Dependence of the density of CaZnO2 (P3m1) on biaxial strain in the (0001) plane

This section finds, by rigid-ion Morse calculations in LAMMPS, the biaxial strain in the (0001) plane at which the density of CaZnO2 (P3m1) comes within 0.01 g/cm³ of 5.20 g/cm³. Calculations are available only at -2, -1, 0, +1 and +2 %.

The search begins at 0 % with a result of 5.07 g/cm³. It is known that stretching a crystal usually lowers its density. As the value so far is too low, the search continued with -1 %. The result was 5.14 g/cm³.

A straight line through the last two runs reaches the target at about -1.9 %. The nearest available setting is -2 %, which gives 5.20 g/cm³. This satisfies the tolerance for the target value 5.20 g/cm³, and the search ends after three runs.